## Finding a target volume per atom for BaGa2H2 (P-3m1) by varying the strain along [0001] under uniaxial stress

Here we search for the strain along [0001] under uniaxial stress that gives BaGa2H2 (P-3m1) a volume per atom of 17.488 Å³, with a tolerance of 0.040 Å³, by running r2SCAN calculations in VASP 6.6.1. Runs are available at -3, -1.5, 0, +1.5 and +3 % and at no other settings.

We start at −1.5 % and get 17.307 Å³.

Our current value is too low. Because stretching a crystal usually gives it more volume, the next run uses 0 %, and the result is 17.494 Å³.

This result is close enough to the target, so the search stops after two runs.

If we interpolate between our runs, the setting that gives exactly 17.488 Å³ is about −0.05 %.